Of 11 films with (11-20) faces, the one whose ionisation energy equals 5.240 eV to within 0.050 eV is to be identified. Calculations are done singly, with PBEsol+D3 using SIESTA. Structural relaxation was carried out separately, with PBEsol, before the present calculations.

The candidates and their band gap, as obtained in earlier calculations, are as follows.

\begin{tabular}{lrrr}
\hline
candidate & crystal structure & film & band gap (eV) \\
\hline
Be3Si3AsP5(11-20) & – & 11 Å, As at the surface & 0.16 \\
GaSb(11-20) & wurtzite & 4.3 Å & 1.33 \\
AlInO3(11-20) & R3c & 10.3 Å & 1.85 \\
Al4GaP5(11-20) & R3m & 3.9 Å & 2.12 \\
Al3Ga2Sb4As(11-20) & R3m & 4.3 Å & 1.39 \\
Be3Si3SbP5(11-20) & – & 11 Å, Sb at the surface & 0.21 \\
Zn2CdSe2S(11-20) & P3m1 & 4.0 Å & 2.66 \\
Mg3ZnS4(11-20) & R-3m & 7.3 Å & 1.75 \\
LiAlS2(11-20) & P3m1 & 7.5 Å & 2.63 \\
Ga5As3P2(11-20) & R3m & 3.9 Å & 1.69 \\
KBrO3(11-20) & – & 12 Å, O at the surface & 3.88 \\
\hline
\end{tabular}

Among films with (11-20) faces, a larger band gap has in earlier results mostly gone with a higher ionisation energy, and the selection is made accordingly. First, Zn2CdSe2S(11-20) was calculated, giving 5.836 eV. The result exceeds the target. The next candidate is therefore Ga5As3P2(11-20), whose band gap is smaller at 1.69 eV. Its result was 5.269 eV. The result matches the target of 5.240 eV, so this is the crystal that was looked for. The search took two runs.